This section searches 12 crystals of space group Amm2 that contain oxygen for a maximum zone-centre phonon frequency without LO shift of 804.6 cm⁻¹, with a tolerance of 10.0 cm⁻¹. The calculations use MACE-MPA-0+D3(BJ) in MACE 0.3.16 and proceed candidate by candidate.

Earlier calculations give the mean nearest-neighbour distance of every candidate. These values are collected in the following table.

\begin{tabular}{lr}
\hline
candidate & mean nearest-neighbour distance (Å) \\
\hline
Sr2ZrHfO6 & 2.179 \\
KLaRu2O6 & 2.115 \\
ZrSnPb2O6 & 2.150 \\
KScTi2O6 & 1.974 \\
ZnSnO3 & 1.986 \\
MgSiAs2O8 & 1.738 \\
TaSbO5 & 1.940 \\
Zr3GeO8 & 1.974 \\
MgSiSb2O8 & 1.846 \\
MgSiP2O8 & 1.595 \\
KYSn2O6 & 2.148 \\
Ba3Ti2SnO9 & 2.113 \\
\hline
\end{tabular}

Among crystals of space group Amm2 that contain oxygen, a larger mean nearest-neighbour distance has in earlier results mostly gone together with a lower maximum zone-centre phonon frequency without LO shift. The search draws on this tendency.

A first calculation for KYSn2O6 gives a maximum zone-centre phonon frequency without LO shift of 754.7 cm⁻¹.

Too low a result points to a crystal with a smaller mean nearest-neighbour distance. The choice is Ba3Ti2SnO9, with 2.113 Å. It yields 700.9 cm⁻¹.

Contrary to the rule of thumb, Ba3Ti2SnO9 takes the result further from the target. Other factors besides the mean nearest-neighbour distance must play a part. We go on. The next candidate, ZnSnO3, has a smaller mean nearest-neighbour distance of 1.986 Å, since the last result was too low. It gives 681.3 cm⁻¹.

The result for ZnSnO3 moved away from the target, against the rule of thumb. The mean nearest-neighbour distance is evidently not all that counts. The search continues. Since the value is too low, the next candidate should have a smaller mean nearest-neighbour distance. For MgSiSb2O8 (1.846 Å), the result is 885.6 cm⁻¹.

Through the two latest results we draw a straight line, which meets the target near a mean nearest-neighbour distance of 1.902 Å. We take TaSbO5, with 1.940 Å, and obtain 873.9 cm⁻¹.

Too high a result points to a crystal with a larger mean nearest-neighbour distance. The choice is KScTi2O6, with 1.974 Å. It yields 814.3 cm⁻¹.

The target is reached with KScTi2O6, which gives 814.3 cm⁻¹.